The aim here is to find the pressure at which Ta2O5 (Pmm2) has a lattice parameter c of 6.1103 Å, within 0.0050 Å. The calculations use LDA in VASP 6.6.1. Keep in mind that results exist only at 0, 5, 10 and 20 GPa.

At 0 GPa, the first result is 6.1602 Å. The value so far is too high. Since pressure usually shortens the lattice parameters, the next setting to try is 5 GPa, which gives 6.1343 Å. Going by a straight line through the last two runs, the target should be at about 9.6 GPa. Running at the nearest setting, 10 GPa, gives 6.1107 Å. This is close enough to the target of 6.1103 Å, and the search ends after three runs.